### Identifying a crystal of specified maximum zone-centre phonon frequency without LO shift among crystals that contain potassium

Among 12 crystals that contain potassium, one with a maximum zone-centre phonon frequency without LO shift within 20.0 cm⁻¹ of 767.0 cm⁻¹ is sought. Calculations are performed with PET-MAD-S 1.6 in UPET for a single candidate at a time. The table below lists the bulk modulus of the candidates, taken from earlier calculations.

| candidate | structure | bulk modulus (GPa) |
|---|---|---|
| K6CdCl8 | Fm-3m | 18 |
| K2MgI4 | I4/mmm | 14 |
| KGaF4 | I-4m2 | 28 |
| K2TaBiO6 | P4/mmm | 144 |
| CsKCl2 | Cmcm | 16 |
| Rb2K2Se3S3 | Cm | 16 |
| K2Be2SbAs | P-6m2 | 37 |
| K4GeCS6 | P-62m | 22 |
| K2CaZnF6 | P4/mmm | 62 |
| KWN2F | P4/mmm | 157 |
| K5PS4Cl2 | Amm2 | 16 |
| K6BiSb | P-6m2 | 12 |

Since earlier results for crystals that contain potassium show a higher maximum zone-centre phonon frequency without LO shift mostly where the bulk modulus is higher, the candidates are chosen with this in view.

Starting with K2CaZnF6, one obtains a maximum zone-centre phonon frequency without LO shift of 526.0 cm⁻¹. The value is below the target. A higher bulk modulus is therefore sought, and K2TaBiO6 (144 GPa) is calculated next, giving 761.8 cm⁻¹. The search among the crystals is therefore complete, with this crystal meeting the target of 767.0 cm⁻¹.